We want to find the share of Y replaced by In at which Y3AlO6 (R3) has a lattice parameter a of 5.4848 Å, to within 0.0200 Å, using SevenNet-0 in SevenNet. The calculations can only be carried out at 0, 33.3, 66.7 and 100 %, so the answer has to come from among these settings.

The search begins at 100 %, where the value is 5.3943 Å. Since the extreme setting we began with gave a value that was too low, the search could only proceed in one direction. Running 33.3 % next gave 5.5315 Å. From a straight line through the previous two points, the target should lie at roughly 56 %. Running at the nearest setting, 66.7 %, gives 5.4456 Å. No available setting gives a result within the tolerance. The target, 5.4848 Å, falls between what 33.3 % and 66.7 % produce, and these two are neighbours in the range. Of them, 66.7 % comes closest at 5.4456 Å. Interpolating linearly between the two results puts the target at roughly 51 %.